# Selecting from crystals that contain germanium by target bulk modulus

This brief searches 13 crystals that contain germanium for a bulk modulus of 219 GPa within 7 GPa. Candidates are calculated one by one with PBEsol in VASP. For each candidate, the volume per atom from earlier calculations is as follows.

| candidate | structure | volume per atom (Å³) |
|---|---|---|
| TaGe | rock salt | 17.57 |
| Hf2GeSnO8 | Immm | 11.60 |
| Zn2GeSnN4 | Pc | 12.35 |
| Pt3Ge | Cu3Au type | 15.00 |
| SiGeO4 | C222_1 | 14.64 |
| In4GeBi2Te | I-42m | 35.04 |
| Ge3SnTe4 | R-3m | 27.01 |
| Ti2GeSnO8 | Immm | 10.60 |
| SiGe | P-6m2 | 21.23 |
| Ca6GeO8 | Fm-3m | 13.74 |
| Mg2Ge | P-62m | 19.80 |
| GeSn2N4 | R3m | 12.15 |
| Si4GeC3 | P-43m | 12.60 |

Among crystals that contain germanium, a larger volume per atom has mostly gone with a lower bulk modulus in earlier results. The choice follows this.

First comes Ge3SnTe4. Its bulk modulus is 53 GPa.

Below target. Next is Hf2GeSnO8, whose volume per atom is smaller, at 11.60 Å³. It returns 215 GPa.

That matches the target of 219 GPa within the tolerance, so this is the crystal looked for, found after two runs.